Finding a target maximum atomic spin moment in crystals that contain germanium

This search covers 10 crystals that contain germanium. The target is a maximum atomic spin moment of 1.66 μB, within 0.20 μB, and each candidate gets its own PBE+U run in VASP. Earlier calculations give the volume per atom of each candidate. They are listed below.

| candidate | structure | volume per atom (Å³) |
|---|---|---|
| Gd2InGe2 | P4/mbm | 23.84 |
| SrCr2Ge2O8 | P-3 | 16.17 |
| Cr4GeO8 | C2/m | 11.70 |
| EuRu2Ge | P6_3/mmc | 18.37 |
| EuRh9Ge4 | I4/mcm | 16.18 |
| CoAu2GeO4 | Pc | 15.73 |
| FeGeO3 | C2/c | 11.93 |
| Eu2GeSe4 | P2_1 | 29.38 |
| GdCr6Ge6 | P6/mmm | 14.55 |
| Ni4GeO7 | P6_3 | 10.47 |

Among crystals that contain germanium, volume per atom and maximum atomic spin moment mostly rise together: a larger volume per atom tends to mean a larger maximum atomic spin moment. This guides our choice. We calculate EuRh9Ge4 first and get 6.71 μB. Above target. Ni4GeO7 has a smaller volume per atom, 10.47 Å³, and gives 1.77 μB. This is the crystal we wanted. We stop here.